**How the strain along [1-100] under uniaxial stress sets the uniaxial stress of Sb2Te3 (R-3m)**

Using optB88-vdW in VASP, we will search for the strain along [1-100] under uniaxial stress at which the uniaxial stress of Sb2Te3 (R-3m) comes to -0.399 GPa, allowing a deviation of 0.080 GPa. In this tutorial, the only settings we can run are -1.6, -0.8, +0.8 and +1.6 %.

To begin, a run at +0.8 % yields 0.378 GPa.

So far the value is too high. Since more stretching needs more tensile stress, the next setting should lie on the side this points to, so we try -1.6 %. It gives -0.783 GPa.

From the last two runs, a linear estimate puts the target at roughly -0.81 %. We take -0.8 %, the nearest available setting, and obtain -0.389 GPa.

Since this lies within the tolerance, no further runs are needed.

The table below lists every run described above, in the order in which it was made.

| strain (%) | uniaxial stress (GPa) |
|---|---|
| 0.8 | 0.378 |
| -1.6 | -0.783 |
| -0.8 | -0.389 |